We want the biaxial strain in the (001) plane that brings the volume per atom of Zr2HfTiO8 (Pm) to 11.418 Å³, allowing 0.030 Å³ either way. Calculations with PET-MAD-S 1.6 in UPET 0.3.1 settle this. We can only run the calculation at -2.4, -1.2, 0, +1.2 and +2.4 %.

Our first run is at +2.4 % and gives 11.651 Å³. With the value too high at this point, the physics helps: stretching a crystal usually gives it more volume. Following that, the next setting is +1.2 %, which gave 11.488 Å³. The last step helped but did not go far enough, so we move on to 0 %. The result there is 11.331 Å³. The target of 11.418 Å³ lies between the results for 0 % and +1.2 %, which are neighbouring settings, but neither is within the tolerance. The closer one is +1.2 %, with 11.488 Å³. A straight line between the two results reaches the target at about +0.7 %.